### Control of the in-plane stress of Li3N (P6/mmm) by biaxial strain in the (0001) plane

At which biaxial strain in the (0001) plane does the in-plane stress of Li3N (P6/mmm) reach 1.529 GPa, within 0.300 GPa? We answer this with AM05 calculations in VASP. Calculations are available only at -2, -1, +1 and +2 %.

Starting at -1 % gives -1.618 GPa. Because more stretching needs more tensile stress, a value that is too low points to +1 %. It gives 1.447 GPa. With this result within tolerance, the search for 1.529 GPa ends.